The aim was to find the biaxial strain in the (0001) plane for which the minimum direct gap of YAlInN3 (P3m1) equals 2.492 eV within 0.020 eV. All runs used G0W0@PBE in VASP. The structures entering these calculations had been optimized with PBEsol. Calculations are available only at the following settings: -3, -2, -1 and 0 %.

We began at 0 %, which yields 2.775 eV. Since the initial calculation was performed at the extreme setting and already exceeded the target, the search could continue in one direction only. The setting −2 % was examined next and yielded 2.480 eV. This agrees with the target of 2.492 eV within the tolerance, and the search ends after two runs.